## Locating the strain along [001] under uniaxial stress that sets the volume per atom of Ba2ZrTiO6 (Fm-3m)

The aim was to find the strain along [001] under uniaxial stress that brings the volume per atom of Ba2ZrTiO6 (Fm-3m) to 13.59 Å³, within 0.01 Å³. The calculations used PBEsol in GPAW 26.7.0. No setting other than -0.5, 0, +0.5 and +1 % is accessible to the calculations.

At 0 %, the first calculation gave 13.55 Å³. So far the result is too low. It is known that stretching a crystal usually gives it more volume. The search therefore moves to +0.5 %. There the value is 13.59 Å³. This meets the tolerance. In total, the search required two runs.